Selecting a crystal with a target shear modulus from crystals that contain oxygen

To identify a crystal with a shear modulus of 45.12 GPa (tolerance 2.00 GPa) among 13 crystals that contain oxygen, SevenNet-l3i5 calculations were run in SevenNet for one candidate at a time.

For each candidate, the formation energy was already available from earlier calculations and is listed here.

| candidate | formation energy (eV/atom) |
|---|---|
| Y2AlGaO6 (P-6m2) | -2.96 |
| HfRuSn2O6 (C2/m) | -1.69 |
| Gd4Lu3ScO12 (P-1) | -3.53 |
| ZnCuO2 (I4_1/amd) | -0.84 |
| Y2TiAlO6 (P4/mmm) | -3.05 |
| La2TiSnO6 (R-3) | -2.79 |
| Sc3ZnO (Pm-3m) | -1.48 |
| ZrHf2SnO8 (Pm) | -2.96 |
| YGa3Cu4O8 (C2/m) | -1.53 |
| Li4TaNb3Ge4O20 (Pm) | -2.22 |
| Na2BeO2 (I4/mmm) | -1.80 |
| TaNbO4F2 (P4/mmm) | -2.76 |
| Sc2Zr2O7 (Fd-3m) | -3.17 |

The choice was guided by earlier results for crystals that contain oxygen, in which a higher formation energy mostly went with a lower shear modulus.

1. The search began with Y2TiAlO6, which gave 76.04 GPa.
2. Since the value exceeded the target, the next candidate had a higher formation energy. This was Na2BeO2 (-1.80 eV/atom), which gave 22.69 GPa.
3. From the last two results, a straight line indicated a formation energy of about -2.33 eV/atom. Of the crystals not yet calculated, Li4TaNb3Ge4O20 (-2.22 eV/atom) was closest and gave 43.81 GPa.

This crystal was therefore the one sought, and the search ended.